## Finding the strain along [010] under uniaxial stress that gives Al2In2As3P (Cm) a chosen minimum direct gap

Calculations with PBEsol, run in VASP, can tell us at which strain along [010] under uniaxial stress the minimum direct gap of Al2In2As3P (Cm) comes to 0.75 eV, within a tolerance of 0.01 eV. It helps to keep in mind that the calculations cover just -2.4, -1.6, -0.8 and 0 %, and nothing beyond these settings.

At 0 %, the starting point, the result is 0.82 eV. The first run already used a setting at one end of the available range, and its result came out too high. That leaves only settings on one side to try, so the next run uses -1.6 %. It gives 0.75 eV. This result is within the tolerance, which brings the search to an end.